Among 12 crystals that contain yttrium, one with an effective electron mass of 1.476 mₑ, within 0.050 mₑ, is sought. The effective electron mass is calculated for one candidate after another with PBE in the unnamed code. Values of the minimum direct gap, obtained in earlier calculations, are given for each candidate in the following table.

```
candidate     structure  minimum direct gap (eV)
SrY4PbO8           Amm2                      3.2
YAlP2              P3m1                      1.6
Y2Sc2AlIn3N8         P2                      1.1
YGaIn2O6             R3                      2.2
Y2TaAsO8             Cm                      3.2
YScGa2N4             Cm                      1.3
YSc5In2N8           R3m                      1.3
YScAl2O6           Imm2                      3.8
YScAl2O6         P2_1/c                      3.3
YMgScO4            Aem2                      3.6
YSc2Ga3N6            Cm                      1.0
Y2Sc3InN6          C2/m                      1.4
```

Among crystals that contain yttrium, a larger effective electron mass is mostly seen where the minimum direct gap is larger, according to earlier results. This guides the selection.

As the first candidate, YMgScO4 is calculated, and its effective electron mass comes out as 1.135 mₑ. As the value is too low, YScAl2O6 (Imm2) is calculated next, its minimum direct gap being larger at 3.8 eV. The result is 1.498 mₑ. The target is met by this crystal, so no further candidates are examined.